## Ti2GeC (P6_3/mmc): finding the right pressure for a target volume per atom

Goal for Ti2GeC (P6_3/mmc): find the pressure at which its volume per atom reaches 12.589 Å³, within 0.040 Å³. We calculate this with LDA in Quantum ESPRESSO 7.5. The available settings are limited to 0, 3, 6, 9 and 12 GPa, and the answer must be sought among these.

Starting point 12 GPa, result 11.958 Å³. The value so far is too low. Since pressure lowers the volume per atom, the next run uses 9 GPa, which gives 12.119 Å³. Going by a linear estimate, about 0.2 GPa. The nearest setting is 0 GPa, giving 12.682 Å³. With the target between 0 GPa and 9 GPa, the next run is at 6 GPa. It gives 12.293 Å³. Target is somewhere between 0 GPa and 6 GPa. A run at 3 GPa, between the two, gives 12.480 Å³. Between 0 GPa and 3 GPa, which sit next to each other among the available settings, the result passes through 12.589 Å³, but neither run lands within the tolerance. We keep 0 GPa as the closest, at 12.682 Å³. Drawing a straight line between the two gives about 1.4 GPa for the target.